The question addressed is at which biaxial strain in the (100) plane the mean nearest-neighbour distance of AlB3N4 (P-4m2) comes to 1.5945 Å, within 0.0010 Å. It is answered with PBEsol calculations in Quantum ESPRESSO 7.5. The available settings are limited to -2.25, -1.5, -0.75 and 0 %.

The search is started at −0.75 %, where 1.6150 Å is obtained. The value obtained so far is too high. Since stretching a crystal usually moves its atoms apart, −2.25 % was run next, and 1.5951 Å was obtained. The search is concluded after two runs. The setting −2.25 % gives 1.5951 Å, which meets the target of 1.5945 Å.